### Looking through crystals of three elements for a target cohesive energy

Using RPA@HF in VASP, we search 17 crystals of three elements for one with a cohesive energy of 3.704 eV/atom, allowing a deviation of 0.070 eV/atom. Candidates are calculated one at a time. For the structure relaxation, HSE06 was used, which is not the method behind the values shown here. For every candidate, the mean atomic mass is already known. It is given in the following table.

```
candidate,structure,mean atomic mass (u)
GaCuO2,R-3m,41.3
AsNO,I2_12_12_1,35.0
SbNO,I2_12_12_1,50.6
AlAgO2,R-3m,41.7
MgZnO2,P3m1,30.4
AgBS2,I-42d,45.7
AlAgS2,P3m1,49.7
B2AsP,Cm,31.9
CaCu2S2,P-3m1,46.3
MgCdS2,P3m1,50.2
HgCN2,R-3m,60.2
ZnGeP2,P-4m2,50.0
SrMgO2,P4/mmm,36.0
AgGaS2,P3m1,60.4
MgGeO3,R-3,29.0
MgCN2,R-3m,16.1
AlAuS2,P3m1,72.0
```

Among crystals of three elements, earlier results suggest that the cohesive energy is mostly lower when the mean atomic mass is higher. The search makes use of this trend.

For HgCN2, the first candidate, the calculated cohesive energy is 3.381 eV/atom. That is too low. Moving to a lower mean atomic mass, we take MgCdS2, whose mean atomic mass is 50.2 u. Its result is 3.181 eV/atom. The result for MgCdS2 moved away from the target, against the rule of thumb. So the mean atomic mass is not all that counts. The search goes on. Since the result is below the target, we look for a lower mean atomic mass. GaCuO2, at 41.3 u, gives 4.049 eV/atom. From a linear estimate, a mean atomic mass of about 44.8 u should hit the target. Of the remaining crystals, AgBS2 is closest at 45.7 u, and its result is 3.702 eV/atom. This crystal is the one we were looking for, so the search ends after four runs.